At which biaxial strain in the (10-10) plane does YScAl2O6 (P-3m1) have a band gap of 5.767 eV, within 0.010 eV? Calculations with HSE06 in VASP provide the answer. The geometries entering these calculations come from an earlier relaxation with r2SCAN. Runs exist for -2.4, -1.2, 0, +1.2 and +2.4 % and for no other settings, so the question has to be answered on this grid.

The search begins at +2.4 %, where the value is 5.498 eV. Since the first run, made at the end of the range, gave a value that was too low, every setting that could raise it lies on the same side. We take +1.2 % next and find 5.585 eV. A straight line through the last two runs reaches the target at about -1.3 %. The nearest setting available is -1.2 %, which gives 5.718 eV. The linear estimate from the last two runs is about -2.1 %. The nearest available setting is -2.4 %, and there the value is 5.760 eV. With this value inside the tolerance, the search is complete after four runs.